The question is which of 12 crystals that contain titanium has a maximum zone-centre phonon frequency without LO shift within 20 cm⁻¹ of 967 cm⁻¹. PBE calculations in VASP 6.6.1 are done for one candidate at a time.

From earlier calculations, the mean nearest-neighbour distance of each candidate is known. The values are given in the following table.

| candidate | structure | mean nearest-neighbour distance (Å) |
|---|---|---|
| TiVMnCo | P4mm | 2.5094 |
| SrTi2PbO6 | I4mm | 2.0279 |
| HfTiO4 | I-4m2 | 1.9974 |
| ZrTi3O8 | P-4m2 | 1.9439 |
| ZrTi2O6 | C222 | 1.8371 |
| TiC | zinc blende | 2.0479 |
| TiGe2O6 | C222 | 1.7609 |
| Ba2SrTi3O9 | Pmm2 | 2.0817 |
| Sr2TiSnO6 | Pmm2 | 2.1089 |
| Ca2TiGeO6 | R3 | 1.9862 |
| BaTiO3 | cubic perovskite | 2.1773 |
| Ba2TiTaO6 | Fm-3m | 2.2043 |

The choice was guided by earlier results for crystals that contain titanium, in which a larger mean nearest-neighbour distance mostly comes with a lower maximum zone-centre phonon frequency without LO shift. Starting with ZrTi2O6, the calculated maximum zone-centre phonon frequency without LO shift is 938 cm⁻¹. The value is below the target, and TiGe2O6, with a smaller mean nearest-neighbour distance of 1.7609 Å, is tried next. It gives 970 cm⁻¹. This is the crystal being searched for, and the search ends after two runs.